At which strain along [100] under uniaxial stress does the volume per atom of Ti2AlGa (Pmm2) come to 15.187 Å³, within 0.010 Å³? This was answered with LDA calculations in GPAW 26.7.0. Runs were possible only at -1.5, 0, +1.5 and +3 %.

Run 1 was made at 0 % and gave 14.995 Å³. It is known that stretching a crystal usually gives it more volume. Because the current value was too low, +3 % was chosen next. It gave 15.182 Å³. The result fell inside the tolerance, so no further runs were made. The search took two runs.